# Determination of the biaxial strain in its plane at which CrCl3 (single layer) attains a specified mean nearest-neighbour distance

For CrCl3 (single layer), the biaxial strain in its plane is to be found at which the mean nearest-neighbour distance equals 2.2984 Å within 0.0010 Å. Runs are made with LDA in GPAW. The available settings are restricted to 0, +1, +2 and +3 %.

The first run, at 0 %, gives 2.2963 Å. So far the value is too low. It is known that stretching a crystal usually moves its atoms apart, and the search is therefore moved to +1 %, where 2.3017 Å results. The search ends without a suitable setting. The neighbouring settings 0 % and +1 % give results on either side of the target, 2.2984 Å, and both lie outside the tolerance. The nearest result, 2.2963 Å, belongs to 0 %. Linear interpolation places the target at about +0.4 %.